A screen of crystals of space group R3m that contain platinum by maximum zone-centre phonon frequency without LO shift

Among 13 crystals of space group R3m that contain platinum, we seek one whose maximum zone-centre phonon frequency without LO shift is 208.1 cm⁻¹ within 7.0 cm⁻¹, calculating candidates one by one with PET-OMat-S in UPET. The mean atomic mass of each candidate is already known and listed below.

\begin{tabular}{lr}
\hline
candidate & mean atomic mass (u) \\
\hline
LiIn3Pt2 & 124 \\
Co2Ni2Pt & 86 \\
CrCd2NiPt2 & 121 \\
MgIn3Pt2 & 126 \\
Ni2Cu4Pt & 81 \\
Pt4Si3Ge & 117 \\
CoPtRu2Si8 & 57 \\
Ni2PtRu2Si10 & 53 \\
FeNiPdPt & 104 \\
CoPt2IrSi8 & 72 \\
CoNi2Pt & 93 \\
AlCu3Pt & 83 \\
Cr2Pt2SnSb & 122 \\
\hline
\end{tabular}

Earlier results for crystals of space group R3m that contain platinum show that those with a higher mean atomic mass mostly have a lower maximum zone-centre phonon frequency without LO shift, and this guides the choice of candidates. Ni2PtRu2Si10 comes first and gives 362.2 cm⁻¹. The next candidate, Pt4Si3Ge, has a higher mean atomic mass of 117 u, chosen because the last result was too high. Its result is 306.7 cm⁻¹. This is too high, so a crystal with a higher mean atomic mass is next: MgIn3Pt2, with 126 u. It gives 210.1 cm⁻¹. With this result the crystal sought is found, and no further candidates are examined.